**Looking among films that contain tin for a given electron affinity**

The target is an electron affinity of 5.1 eV, within 0.1 eV, and the candidates are 8 films that contain tin. Calculations with PBE in GPAW are run for one of them at a time.

From earlier calculations we already know the mean nearest-neighbour distance of every candidate. They are collected here.

| candidate | crystal structure | film | mean nearest-neighbour distance (Å) |
|---|---|---|---|
| CdSnO3(001) | Pnma | 8.3 Å | 2.1072 |
| Cd2SnO4(010) | Pbam | 5.1 Å | 2.1057 |
| SnO2(001) | rutile | 9.7 Å | 2.0210 |
| MgSnAs2(11-20) | R3m | 8.6 Å | 2.5800 |
| SrSnO3(001) | Pnma | 11.6 Å | 2.1392 |
| Ca2Mg4Sn3(111) | – | 12 Å, Ca at the surface | 2.9698 |
| GeSnSe2(11-20) | R3m | 6.2 Å | 2.5782 |
| SnPb2SeS2(11-20) | P3m1 | 4.3 Å | 2.7018 |

We are guided by earlier results for films that contain tin, in which those with a larger mean nearest-neighbour distance mostly show a smaller electron affinity.

Our first choice is CdSnO3(001). The result is 5.9 eV. Since the value is too high, we pick a candidate with a larger mean nearest-neighbour distance. That is GeSnSe2(11-20), at 2.5782 Å, which yields 4.1 eV. The result falls short of the target. Next comes SrSnO3(001), with a smaller mean nearest-neighbour distance of 2.1392 Å, and it gives 4.7 eV. After three runs, the search ends without a match. Going by the results so far and the rule we used to guide the search, the crystal we want should have a mean nearest-neighbour distance between 2.1072 Å and 2.1392 Å. None of the untried candidates lies in that interval. The closest result was that of SrSnO3(001), at 4.7 eV.